To find the thickness of a film with (11-20) faces for which the electron affinity of YH2Cl (P6/mmm) is 3.378 eV (within 0.020 eV), I ran a series of r2SCAN calculations in VASP 6.6.1. Only 3.8, 7.6, 11.4 and 15.2 Å can be used as settings.

Starting at 3.8 Å, I obtain 3.078 eV. The value from the first run, taken at an end of the range, was too low. The settings left to try all lie on the same side of it. Of these, 11.4 Å is next, with a result of 3.289 eV. That moved the result toward the target without reaching it, so the next run was further along, at 15.2 Å. It yields 3.388 eV. With 3.388 eV at 15.2 Å, the target is met after three runs.

Below, each run mentioned in the text appears in the order in which I performed it.

| thickness (Å) | electron affinity (eV) |
|---|---|
| 3.8 | 3.078 |
| 11.4 | 3.289 |
| 15.2 | 3.388 |